**Finding the biaxial strain in the (001) plane that gives Zr2HfTiN4 (P2/m) a chosen density**

For Zr2HfTiN4 (P2/m), which biaxial strain in the (001) plane gives a density of 8.389 g/cm³, within 0.020 g/cm³? We answer this with calculations in UPET, using PET-OMAD-S. Runs are possible at 0, +1.2, +2.4 and +3.6 % and at no other settings.

We begin at +1.2 %, which gives 8.592 g/cm³. The value so far is too high. Since stretching a crystal usually lowers its density, the next setting to try is +3.6 %, which gives 8.384 g/cm³. This is within the tolerance of the target, and the search is complete. To reach 8.389 g/cm³ exactly, interpolation between the runs suggests a setting of about +3.54 %.